Calculations with r2SCAN in the unnamed plane-wave code search 11 films that contain germanium for a minimum direct gap of 0.55 eV, within 0.09 eV. One candidate is calculated at a time.

The mean nearest-neighbour distance of every candidate is known from earlier calculations. It is listed in the following table.

```
candidate	crystal structure	film	mean nearest-neighbour distance (Å)
Zr2Ge4SeO11(10-11)	–	12 Å, Se at the surface	1.8980
In2GeTe(110)	I-42d	4.5 Å	2.6782
ZrGeO4(010)	Cmmm	13.5 Å	1.9206
HfGeO4(100)	Cmmm	16.5 Å	1.9065
ZrGe2O6(10-11)	P-31m	12.4 Å	1.8684
GeN2(001)	Pa-3	11.7 Å	1.6265
Mg2Ge(110)	antifluorite	11.2 Å	2.7213
Ag2HgGeSe4(100)	I-42m	11.8 Å	2.4455
Sc2GeTe3Se(010)	Imm2	14.5 Å	2.7133
HfNiGe(110)	half-Heusler	12.3 Å	2.4642
Si3Ge2SnC2(11-20)	P3m1	3.6 Å	2.0153
```

Earlier results for films that contain germanium show that those with a larger mean nearest-neighbour distance mostly have a smaller minimum direct gap. This trend guided the choice of candidates.

First, GeN2(001) is tried. It gives a minimum direct gap of 2.11 eV. This is too high. A crystal with a larger mean nearest-neighbour distance is next. This is Ag2HgGeSe4(100), with a mean nearest-neighbour distance of 2.4455 Å. It gives 1.13 eV. The result is above the target. So the next candidate has a larger mean nearest-neighbour distance: In2GeTe(110), at 2.6782 Å. It gives 1.58 eV. The value for In2GeTe(110) moved away from the target, against expectation. The mean nearest-neighbour distance is therefore not the whole story. The search goes on. To bring the value down, the search moves to a larger mean nearest-neighbour distance and takes Mg2Ge(110) (2.7213 Å), which gives 0.52 eV. The crystal meets the condition. The search took four runs.